# Log: screening crystals that contain molybdenum by density

Goal: among 13 crystals that contain molybdenum, one with a density of 5.5 g/cm³, within 0.1 g/cm³. I run rVV10 in the unnamed plane-wave code on the candidates one after the other. For each candidate I already have the mean atomic mass:

| candidate | structure | mean atomic mass (u) |
|---|---|---|
| Nb3MoS8 | Imm2 | 52.60 |
| WMoSe4 | P-3m1 | 99.28 |
| TiMo3Te8 | P-6m2 | 113.04 |
| ReMoO6 | P2_1/m | 47.27 |
| WMo3Te5S3 | Cm | 100.49 |
| WMoTe2S2 | P3m1 | 99.85 |
| TaMo3Se8 | Cm | 91.71 |
| MoTe2 | P6_3/mmc | 117.05 |
| W2Mo2TeSe7 | Cm | 103.33 |
| WMoTe4 | P-6m2 | 131.70 |
| NbMoSe2S2 | Pm | 68.49 |
| Mo2TeSeS2 | P3m1 | 77.10 |
| WMo3SeS7 | Cm | 64.59 |

I go by a trend among crystals that contain molybdenum: a higher mean atomic mass usually comes with a higher density.

1. Starting with Nb3MoS8, I get a density of 4.4 g/cm³.
2. That falls short, so I went to a higher mean atomic mass with Mo2TeSeS2 (77.10 u): 6.1 g/cm³.
3. The last two results point, along a straight line, to a mean atomic mass near 68.45 u. I ran NbMoSe2S2, whose mean atomic mass is 68.49 u, and got 5.5 g/cm³.

Good enough: this crystal meets the target, and it took three runs.